Pressure as a control on the mean nearest-neighbour distance of Se (P3_221)

Calculations with PBE+D3(BJ) in VASP serve to locate the pressure at which Se (P3_221) reaches a mean nearest-neighbour distance of 2.456 Å, within 0.001 Å. Runs are possible at 0, 1.5, 3, 4.5 and 6 GPa only, so the answer has to be one of these settings.

With the setting at 0 GPa, the first result is 2.445 Å. Starting at the edge of the range produced a result that was too low. The search therefore continues on the one remaining side with 1.5 GPa, for which the calculation gives 2.456 Å. This meets the target of 2.456 Å: at 1.5 GPa, the value is 2.456 Å, after two runs.